We look among 16 crystals of space group Cmmm that contain oxygen for a mean nearest-neighbour distance of 1.81 Å, within 0.01 Å. The mean nearest-neighbour distance is computed for a single candidate at a time, using SCAN in VASP. We already know the mean atomic mass of all candidates. Here it is.

| candidate | mean atomic mass (u) |
|---|---|
| GeSnO4 | 42.56 |
| HfSi2SnO8 | 40.11 |
| TiGeO4 | 30.75 |
| TiCO4 | 20.65 |
| LuNbO4 | 55.31 |
| HfGeO4 | 52.52 |
| SnSiO4 | 35.13 |
| TiPbO4 | 53.18 |
| Ir3RuO8 | 67.14 |
| SiPbO4 | 49.88 |
| TiSiO4 | 23.32 |
| Mg3HgO4 | 42.19 |
| Si2SnPbO8 | 42.51 |
| HfSiO4 | 45.10 |
| LaNbO4 | 49.30 |
| La2YTaO7 | 59.97 |

Earlier results for crystals of space group Cmmm that contain oxygen show a pattern. Those with a higher mean atomic mass mostly have a larger mean nearest-neighbour distance. This guides the choice of the next candidate.

1. First up is HfSi2SnO8, with a mean nearest-neighbour distance of 1.83 Å.
2. The result is above the target. We turn to a crystal with a lower mean atomic mass: SnSiO4, at 35.13 u. Its result is 1.83 Å.
3. To bring the value down, we need a lower mean atomic mass. TiGeO4 has 30.75 u and gives 1.91 Å.
4. The rule of thumb fails for TiGeO4. Its result lies further off. Clearly the mean atomic mass is not the only factor, so the search goes on. To bring the value down, we need a lower mean atomic mass. TiCO4 has 20.65 u and gives 1.70 Å.
5. A straight line through the last two results puts the target at a mean atomic mass of about 25.94 u. Of the crystals left, TiSiO4 comes closest, at 23.32 u. It gives 1.82 Å.

The result is within the tolerance of the target value. This crystal is the answer.